Using PET-OMAD-S in UPET, runs on Al4W (Cm) are made at several values of strain along [001] under uniaxial stress until the volume per atom comes to 15.864 Å³, within 0.007 Å³. It should be recorded that runs were possible at -0.5, 0, +0.5 and +1 % and at no other settings.

The first run, at 0 %, gave 15.820 Å³.

It is known that stretching a crystal usually gives it more volume. As the present value is too low, the search moved to +1 %, which gave 15.915 Å³.

A straight line through the last two runs reaches the target at about +0.46 %. The nearest available setting, +0.5 %, gave 15.868 Å³.

The result agrees with the target of 15.864 Å³ within the tolerance, so no further runs are needed. The search took three runs.